The task was to find the strain along [010] under uniaxial stress that brought the band gap of CdSnO2 (Pmn2_1) to 0.517 eV, within 0.006 eV. Each run was an r2SCAN+rVV10 calculation done in VASP 6.6.1. We could only run calculations at -0.75, 0, +0.75 and +1.5 %, so we limited the search to these settings.

Our first run was at 0 %. It gave 0.560 eV. Too high. One run did not tell us the direction, so we made a second one at -0.75 % and got 0.601 eV.

Using a linear estimate from the last two runs, we expected the target at about +0.79 %. The run at +0.75 %, the nearest available setting, gave 0.521 eV. That result fell within the tolerance of the target, and we ended the search after three runs.